## A target formation energy among crystals that contain scandium

Task: among 14 crystals that contain scandium, find one whose formation energy is -1.90 eV/atom, within 0.07 eV/atom. Candidates are computed one after another. We use LDA in Quantum ESPRESSO.

The mean atomic mass is known for all candidates. The table gives it.

| candidate | structure | mean atomic mass (u) |
|---|---|---|
| ScInN2 | P4/mmm | 46.95 |
| YScIn2N4 | P2/m | 52.44 |
| Sc3AlInN5 | I4mm | 34.67 |
| Y2Sc2InN5 | C2/m | 45.26 |
| ScInAu2 | Heusler | 138.43 |
| ScInO3 | R3c | 41.55 |
| Sc2AlInN4 | R-3m | 35.97 |
| Sc2InN3 | I4/mmm | 41.13 |
| ScN | zinc blende | 29.48 |
| ScZnAlO4 | R3m | 28.76 |
| Y2Sc6AlInN10 | P1 | 36.47 |
| Y2Sc4AlInN8 | Fmmm | 38.22 |
| ScGaN2 | Cm | 35.67 |
| Sc2SeS2 | I-4m2 | 46.60 |

The choice rests on earlier results for crystals that contain scandium. There, a higher mean atomic mass mostly comes with a higher formation energy.

The first calculation is for Sc3AlInN5. It yields -1.62 eV/atom. Too high. The next candidate needs a lower mean atomic mass. We take ScZnAlO4, at 28.76 u. The result is -3.09 eV/atom. The value falls short of the target. We pick a higher mean atomic mass. ScN has 29.48 u and yields -1.93 eV/atom. This matches the target of -1.90 eV/atom. The crystal sought is found after three runs.